We search 15 crystals that contain arsenic for a bulk modulus of 47.3 GPa, within 4.0 GPa, calculating one candidate at a time with PET-MAD-S 1.6 in UPET. For each candidate, the mean nearest-neighbour distance is already known from previous calculations:

| candidate | structure | mean nearest-neighbour distance (Å) |
|---|---|---|
| ZnBePb2As4 | Ama2 | 2.41 |
| AlGaInAs3 | C222_1 | 2.49 |
| FeAs2 | Pnnm | 2.36 |
| NaAgAs | P6_3/mmc | 2.80 |
| AlGa2In2BAs6 | Cm | 2.36 |
| Al3AsP2 | C222 | 2.39 |
| Hg3As2 | Pn-3m | 2.81 |
| Sr2TlAsI2 | P-6m2 | 3.32 |
| AlB4As2P3 | R3m | 2.03 |
| AlIn5As2N4 | Cm | 2.16 |
| In3SbAs2 | P2/m | 2.87 |
| Y2GaBAs4 | Pm | 2.38 |
| HfTl2As2S6 | P-3 | 2.46 |
| AlIn3SbAsP2 | Ima2 | 2.51 |
| Al2In8Sb3AsP6 | Pm | 2.57 |

The choice of candidate follows a pattern seen earlier for crystals that contain arsenic. Where the mean nearest-neighbour distance is larger, the bulk modulus is mostly lower.

The calculation for ZnBePb2As4, the first candidate, gives 56.4 GPa. To lower the result, we choose AlIn3SbAsP2, whose mean nearest-neighbour distance of 2.51 Å is larger. The calculation gives 58.5 GPa. Against the rule of thumb, AlIn3SbAsP2 lies further from the target. Other factors than the mean nearest-neighbour distance play a part, and we go on. To lower the result, we choose Al2In8Sb3AsP6, whose mean nearest-neighbour distance of 2.57 Å is larger. The calculation gives 57.9 GPa. This is too high, so a crystal with a larger mean nearest-neighbour distance is next: Hg3As2, with 2.81 Å. It gives 49.6 GPa. With a value this close to the target of 47.3 GPa, this crystal is the answer, found after four runs.